The task is to pick out, from 11 crystals that contain titanium, one that has a formation energy of −1.925 eV/atom within 0.090 eV/atom. We calculate the formation energy for a single candidate at a time with PBEsol, run in the unnamed code. Before we start, it helps to look at what earlier calculations tell us. The following table gives the mean nearest-neighbour distance for each candidate.

| candidate | structure | mean nearest-neighbour distance (Å) |
|---|---|---|
| TiGe | I-4m2 | 2.54 |
| HfTiAl3C4 | P-6m2 | 2.06 |
| TiAl6Mo | P4/mmm | 2.68 |
| TiV7O16 | P1 | 1.83 |
| HfTiC | Cmmm | 2.16 |
| Ti5V | P-62m | 2.77 |
| TiSnPb2O6 | P4/mmm | 2.13 |
| La2TiFeO6 | P4/mmm | 2.06 |
| TiAl2Rh | P3m1 | 2.62 |
| TiAlCuIr | F-43m | 2.61 |
| TiMo3N4 | P-3m1 | 2.14 |

Earlier results for crystals that contain titanium show that those with a larger mean nearest-neighbour distance mostly have a higher formation energy as well, and we can use this to guide our choice.

For La2TiFeO6, the first candidate, the result is −2.913 eV/atom. Since the result is too low, the next candidate should have a larger mean nearest-neighbour distance. TiGe, at 2.54 Å, gives −0.363 eV/atom. Estimate by straight line: mean nearest-neighbour distance ≈ 2.25 Å. Next HfTiC (2.16 Å): −0.683 eV/atom. This is too high, so we next try a crystal with a smaller mean nearest-neighbour distance: TiSnPb2O6, whose mean nearest-neighbour distance is 2.13 Å. It gives −1.888 eV/atom. That is close enough to −1.925 eV/atom, which makes this crystal the one we wanted. We needed four runs to find it.